# Matching a wanted minimum direct gap within a set of crystals that contain silver

Among 12 crystals that contain silver, we look for one with a minimum direct gap of 2.339 eV, to within 0.100 eV. Calculations use HSE03 in VASP 6.6.1, one candidate per run. The crystal structures had been relaxed with PBEsol before these calculations.

The mean atomic mass of each candidate is already known and listed below:

| candidate | structure | mean atomic mass (u) |
|---|---|---|
| TiAg4S4 | I-42m | 68 |
| Cs2YAgI6 | Fm-3m | 122 |
| Cs2InAgBr6 | Fm-3m | 97 |
| AgBiSe2 | R-3m | 119 |
| Cs2YAgCl6 | Fm-3m | 68 |
| TaNbAg2O6 | R-3 | 59 |
| Ag2O | Pn-3m | 77 |
| Ag6TeO6 | R-3 | 67 |
| ScAgO2 | P6_3/mmc | 46 |
| InAgO2 | R-3m | 64 |
| Rb2InAgBr6 | Fm-3m | 87 |
| AlAgO2 | P6_3/mmc | 42 |

For crystals that contain silver, earlier results show that the minimum direct gap is mostly smaller where the mean atomic mass is higher. We let this guide the search.

The calculation for AgBiSe2, our first candidate, gives a minimum direct gap of 1.130 eV. Because the result is too low, Cs2InAgBr6 is calculated next. Its mean atomic mass of 97 u is lower, and it yields 0.963 eV. The rule of thumb fails for Cs2InAgBr6, whose result moved away from the target. The mean atomic mass alone does not settle it, so we keep going. Because the result is too low, Ag2O is calculated next. Its mean atomic mass of 77 u is lower, and it yields 0.988 eV. The result is below the target, which points to a crystal with a lower mean atomic mass. For TaNbAg2O6, with a mean atomic mass of 59 u, the value obtained is 2.619 eV. The linear estimate from the last two results points to a mean atomic mass near 62 u. The nearest remaining crystal is InAgO2 (64 u), which gives 2.329 eV. That matches the target within the tolerance. This crystal is the one we were looking for.